Among 12 films with (100) faces, one with a work function of 3.3 eV (within 0.1 eV) is sought. Candidates are calculated one after the other with PBEsol in GPAW.

From earlier calculations, mean nearest-neighbour distance is available for every candidate and is given in the table below.

```
candidate       crystal structure    film  mean nearest-neighbour distance (Å)
PdSeS(100)                 Pca2_1   8.7 Å                                 2.27
Al5Ga(100)                   C2/m  12.0 Å                                 2.80
AlInBAs3(100)                Imm2   7.6 Å                                 2.30
Ni2Cu(100)                 I4/mmm   3.7 Å                                 2.35
Ba2Ni5Ge4(100)               C2/m   5.4 Å                                 2.46
Al6Ga(100)                   C2/m  14.1 Å                                 2.79
Fe3Co(100)                   Pmma   7.9 Å                                 2.41
LaAl3Au(100)                 I4mm   6.5 Å                                 2.70
TiNiSiGe(100)              Pmn2_1   5.8 Å                                 2.42
NaYBi(100)                 I4/mmm   9.6 Å                                 3.13
TiGe2(100)                   Fddd   6.3 Å                                 2.54
TaGa3(100)                 I4/mmm   7.6 Å                                 2.67
```

Earlier results for films with (100) faces indicate that those with a larger mean nearest-neighbour distance mostly have a smaller work function, and the choice was guided by this. A first calculation for TiGe2(100) yields 4.1 eV. To bring the result down, Al5Ga(100) was tried, having a larger mean nearest-neighbour distance of 2.80 Å. It gives 4.2 eV. The result for Al5Ga(100) moved away from the target, against the rule of thumb, so mean nearest-neighbour distance is evidently not all that matters. The search is continued. As the result is above the target, NaYBi(100) was chosen next for its larger mean nearest-neighbour distance (3.13 Å). This gives 3.3 eV. The result lies within tolerance, so this is the crystal being searched for.